We want a crystal with a volume per atom of 17.6 Å³, give or take 0.5 Å³, from a set of 14 crystals with the half-Heusler structure. Each candidate gets its own SevenNet-l3i5 calculation in SevenNet. Already known for all candidates is the mean atomic mass, listed below.

```
candidate	mean atomic mass (u)
ZnCuAs	67.95
HfPtSi	133.89
HfCoAs	104.12
MgPtSb	113.72
YOF	41.30
CdPtPb	171.56
RbNaSe	62.48
DyPtBi	188.85
VCoGe	60.84
MnCoSb	78.54
MnPtSb	123.93
HfCoSi	88.50
HfCoBi	148.80
NaLiS	20.66
```

Among crystals with the half-Heusler structure, a higher mean atomic mass has mostly gone with a larger volume per atom in earlier results. That guides the choice here. The first candidate is MgPtSb. Its volume per atom comes out at 21.4 Å³. The last result sits above the target. Next comes HfCoSi, with its lower mean atomic mass of 88.50 u, and it gives 16.2 Å³. Drawing a straight line through the last two results, the target should lie near a mean atomic mass of 95.29 u. The closest remaining candidate is HfCoAs (104.12 u), which gave 17.7 Å³. So the answer is HfCoAs, with 17.7 Å³ against a target of 17.6 Å³.